For VO2 (P4_2/mnm), I searched for the thickness of a film with (100) faces that sets its density of states near the Fermi level to 0.82 states/eV per atom, within 0.02 states/eV per atom, using r2SCAN in VASP. Before these calculations, I had relaxed the crystal structures with LDA. The settings available to me were limited to 4.5, 6.8, 9.1 and 11.3 Å.

My first run, at 9.1 Å, gives 0.65 states/eV per atom.

Too low, but a single run does not show which way the value moves. A second run at 6.8 Å gives 0.81 states/eV per atom. Since this is within the tolerance, there was no need for another run.